We have 12 sheets that contain selenium to choose from. We want one with an ionisation energy of 5.944 eV, give or take 0.030 eV. Each candidate is calculated in turn with LDA in CP2K. We did not relax the structures with the same method. That step was done with PBE+D3(BJ). We already know the band gap of each candidate from earlier calculations:

| candidate | form | band gap (eV) |
|---|---|---|
| BiSbTe2Se | 3 layers | 0.31 |
| ZnCd3Se4 | 3 layers | 1.00 |
| GaSbTeSe2 | 2 layers | 0.24 |
| ZrSe2 | 4 layers | 0.15 |
| GaSe | single layer | 1.87 |
| In3TeSeS | single layer | 1.38 |
| Sc4Te3Se3 | single layer | 0.49 |
| As2Se3 | 4 layers | 0.59 |
| Ga3SeS2 | 3 layers | 1.27 |
| Sb2Se3 | 2 layers | 0.66 |
| Mo2SeS3 | 2 layers | 1.15 |
| MoSe2 | single layer | 1.58 |

We can lean on earlier results for sheets that contain selenium. In those, crystals with a larger band gap mostly had a higher ionisation energy. The choice follows this trend. The first candidate is Ga3SeS2. Its ionisation energy comes out as 5.629 eV. We are below the target. So we look for a larger band gap. GaSe, at 1.87 eV, gives 5.925 eV. That is close enough to 5.944 eV. This crystal is the one we wanted.